# NaS (P-62m): control of the lattice parameter a by variation of the share of S replaced by Cl

Calculations with PET-OMat-S, performed in UPET 0.3.1, are used to find the share of S replaced by Cl that brings the lattice parameter a of NaS (P-62m) to 7.652 Å within 0.010 Å. The settings accessible to the calculations are restricted to 0, 5.56, 8.33 and 16.67 %.

The first calculation, at 8.33 %, gives 7.612 Å. With the value too low and the direction of change not yet known, a second setting, 0 %, is tried. This gives 7.680 Å.

The straight line through the two latest values crosses the target at roughly 3.4 %. Accordingly, 5.56 % is chosen as the nearest available setting, and 7.623 Å is obtained. No setting was found within the tolerance. The target, 7.652 Å, falls between the values for the neighbouring settings 0 % and 5.56 %, of which 0 % comes closest with 7.680 Å. A straight line between them gives the target at approximately 2.7 %.

All runs described above are listed in the following table in the order in which they were performed.

```
share replaced (%)  a (Å)
8.33                7.612
0                   7.680
5.56                7.623
```